At which pressure does the maximum zone-centre phonon frequency without LO shift of Mo2C (Pbcn) come to 745 cm⁻¹, within 1 cm⁻¹? Calculations with LDA in the unnamed plane-wave code are used to answer this. Calculations are available only at the following settings: 0, 2.5, 5 and 7.5 GPa.

At 2.5 GPa, the first run yields 731 cm⁻¹. Too low so far. The direction cannot be inferred from a single run, so the next run is at 7.5 GPa, with a result of 745 cm⁻¹. The result agrees with the target of 745 cm⁻¹ within the tolerance, so no further runs were made.